The target was a shear modulus of 31.2 GPa, with a tolerance of 1.0 GPa, and the candidates were 10 crystals that contain lithium. Each run used SevenNet-0 in SevenNet and covered a single candidate.

Each candidate's volume per atom had been calculated earlier. The values were as follows.

| candidate | structure | volume per atom (Å³) |
|---|---|---|
| Li3LaAsP | P3m1 | 18.796 |
| LiNi6P4 | P-6m2 | 11.829 |
| Li2VInO4 | P2/m | 10.502 |
| NaLiZn3Te4 | P-43m | 28.479 |
| NaLiSc2F8 | P2/m | 12.157 |
| LiLaSb2 | P4/nmm | 26.673 |
| Li2NbOsO6 | R3 | 10.718 |
| BaLiBi | P-62m | 35.387 |
| LiZnF3 | Pnma | 10.788 |
| LiBi | P4/mmm | 23.909 |

For crystals that contain lithium, earlier results indicated that a larger volume per atom mostly went with a lower shear modulus. We used this to choose among the candidates.

1. Starting with BaLiBi, we found a shear modulus of 4.9 GPa.
2. Since the value was below the target, the search moved to a smaller volume per atom with LiBi, at 23.909 Å³, which gave 8.8 GPa.
3. The value lay below the target, so the search moved to a smaller volume per atom. For NaLiSc2F8, with 12.157 Å³, the calculation gave 15.7 GPa.
4. The last value fell short of the target, so Li2VInO4, with its smaller volume per atom of 10.502 Å³, was calculated next, giving 36.1 GPa.
5. Drawing a straight line through the last two results, we estimated that the target lay at a volume per atom of about 10.900 Å³. The closest remaining candidate was LiZnF3 (10.788 Å³), which gave 30.8 GPa.

The value was close enough to 31.2 GPa, and the search stopped with this crystal.